It is asked at which share of Te replaced by Se the density of CdTe (wurtzite) reaches 5.410 g/cm³, within 0.009 g/cm³. The question is answered by calculations with PBE in GPAW. The settings open to calculation are restricted to 0, 25, 62.5, 87.5 and 100 %.

At 0 %, the first run yields 5.551 g/cm³. The first run was made at the outermost setting available, and the value it gave lies above the target. Only settings on one side therefore remain, and the next run is made at 25 %, which gives 5.526 g/cm³. Although the value moved towards the target, it did not reach it. The setting is therefore taken further, to 62.5 %, which gives 5.464 g/cm³. A straight line drawn through the last two points meets the target at about 95 %. The next run is carried out at the nearest available setting, 100 %, with the result 5.370 g/cm³. From a straight line through the two most recent results, the target is expected at about 84 %. At 87.5 %, the closest setting available, 5.406 g/cm³ is obtained. Since this falls within the tolerance, the search is complete, five runs having been made.